Using PBEsol in GPAW, we look for the pressure that brings the volume per atom of Sc2GeTe2Se2 (I-4m2) to 24.117 Å³, within 0.070 Å³. We're limited here, because the only settings available for a run are 0, 1, 2, 3 and 4 GPa.

The first run is at 0 GPa, and it comes out at 25.454 Å³.

The value so far is too high, and since pressure lowers the volume per atom, the next setting to try is 2 GPa, which gives 24.657 Å³.

The linear estimate from the last two runs is about 3.4 GPa. We take 3 GPa, as close as we can get, which gives 24.302 Å³.

The step was in the right direction but too small. At 4 GPa, further on, we get 23.967 Å³.

Neither neighbouring setting does the job. The result for 3 GPa and the one for 4 GPa bracket the target of 24.117 Å³, but both are outside the tolerance, so the search stops without a match. The nearer one is 4 GPa, at 23.967 Å³, and interpolating linearly between them puts the target at about 3.6 GPa.